Lu2ScInN4 (I-4m2): density against biaxial strain in the (110) plane

At which biaxial strain in the (110) plane does the density of Lu2ScInN4 (I-4m2) reach 9.40 g/cm³, to within 0.02 g/cm³? Calculations with MACE-MPA-0 in MACE answer this. The choice is restricted to -2.25, -1.5, -0.75 and 0 %.

A first run is made at 0 %. It gives 9.30 g/cm³. -1.5 % is tried next because the value so far is too low and stretching a crystal usually lowers its density. The result is 9.51 g/cm³.

A straight line through the two latest points meets the target at roughly -0.71 %. Next is -0.75 %, the nearest available, giving 9.40 g/cm³. That meets the target of 9.40 g/cm³ within the tolerance, so no further runs are needed.